# Tuning the volume per atom of AlGaIn2As4 (R3m) through the strain along [0001] under uniaxial stress

Target: a volume per atom of 24.333 Å³ for AlGaIn2As4 (R3m), within 0.010 Å³. The strain along [0001] under uniaxial stress is varied in GFN1-xTB runs with tblite 0.8.0. Runs are possible only at -2.25, -1.5, -0.75 and 0 %.

Starting at 0 % gives 24.557 Å³.

The value so far is too high. Since stretching a crystal usually gives it more volume, the next run uses -0.75 %, which gives 24.476 Å³.

A straight line through the two latest runs hits the target at about -2.07 %. At -2.25 %, the nearest available setting, the result is 24.327 Å³.

This is within tolerance of the target, so the search ends.